Using the unnamed code with HSE06, the band gap is calculated for candidates from 15 crystals of space group P-4m2, one at a time, until one reaches 1.183 eV within 0.080 eV. The formation energy of each candidate is known from earlier calculations and is listed below.

```
candidate    formation energy (eV/atom)
In3AgAs2Se2                       -0.45
Al3AgAs2Se2                       -0.68
InCuSe2                           -0.59
CuInS2                            -0.64
Sc3AgAs2Se2                       -1.13
In2Cu2SnSb                         0.00
In2Au2SnSb                        -0.13
RhIrMo6                           -0.01
In2Ag2SnSb                         0.03
In2Ni2SnSb                        -0.21
Ga3CuP2Te2                        -0.43
Al3CuP2Se2                        -0.77
Ga3CuP2Se2                        -0.57
Al3CuP2S2                         -0.85
Zn2TeSe                           -0.72
```

Among crystals of space group P-4m2, a higher formation energy has mostly gone with a smaller band gap in earlier results. This trend is used to choose which candidate to try.

The search starts with Al3CuP2S2, which gives 2.265 eV. Since the result is above the target, In3AgAs2Se2 is chosen next for its higher formation energy of -0.45 eV/atom. Its result is 0.476 eV. Drawing a straight line through the two latest results gives a formation energy of about -0.61 eV/atom. InCuSe2, with -0.59 eV/atom, is the nearest of those remaining and gives 0.735 eV. A straight line through the two most recent results gives an estimated formation energy of -0.83 eV/atom for the target. Al3CuP2Se2, whose formation energy of -0.77 eV/atom is the nearest available, gives 1.927 eV. The result lies above the target. The next choice, CuInS2, has a higher formation energy of -0.64 eV/atom and gives 1.211 eV. With this the search is complete after five runs: this is the crystal required.